Determination of the strain along [0001] under uniaxial stress that gives CdSe (wurtzite) a prescribed volume per atom

The question considered here is at which strain along [0001] under uniaxial stress the volume per atom of CdSe (wurtzite) reaches 27.43 Å³, to within 0.01 Å³. It is answered by calculations with PET-OMAD-S+D3(BJ) in UPET 0.3.1. Only the settings 0, +1, +2 and +3 % are accessible to calculation.

Starting at 0 %, one obtains 27.26 Å³. The value obtained so far is too low. Since stretching a crystal usually gives it more volume, the next run is made at +1 %, which gives 27.35 Å³. According to a straight line through the last two points, the target lies at about +1.9 %. Of the available settings, +2 % is nearest. It yields 27.43 Å³. This value lies within the tolerance, so no further runs are needed.